### Search for a Fermi velocity target among crystals of space group Fm-3m

Which of the 11 crystals of space group Fm-3m has a Fermi velocity of 5.70 ×10⁵ m/s, to within 0.10 ×10⁵ m/s? Calculations with HSE06 in the unnamed plane-wave code answer this, taking one candidate at a time.

The following table gives the known mean atomic mass of all candidates.

| candidate | mean atomic mass (u) |
|---|---|
| Nb3Ru | 94.9 |
| TaMo3 | 117.2 |
| Nb3Mo | 93.7 |
| TiCu3 | 59.6 |
| Nb3W | 115.6 |
| V3W | 84.2 |
| Ta3W | 181.7 |
| TiMo3 | 83.9 |
| VMo3 | 84.7 |
| NbMo3 | 95.2 |
| TaNb3 | 114.9 |

The choice is guided by earlier results for crystals of space group Fm-3m, in which a higher mean atomic mass was mostly accompanied by a higher Fermi velocity.

Calculation begins with TiCu3, which gives 3.98 ×10⁵ m/s. The result falls short of the target. The next candidate has a higher mean atomic mass: Nb3Ru (94.9 u), giving 5.74 ×10⁵ m/s. With this result the crystal matches the target of 5.70 ×10⁵ m/s within the tolerance, and the search stops.